For Sn (diamond), the thickness of a hydrogen-capped film with (110) faces giving an electron affinity of 3.601 eV (within 0.030 eV) is determined by r2SCAN+rVV10 calculations in VASP 6.6.1. The crystal structures were relaxed beforehand with PBE. Calculations are available only at 4.7, 7, 9.4 and 11.7 Å.

The run at 7 Å comes first and gives 3.893 eV. This is too high, and one run does not show which way to go. A second run at 4.7 Å gives 3.602 eV. The result is within tolerance, which ends the search after two runs.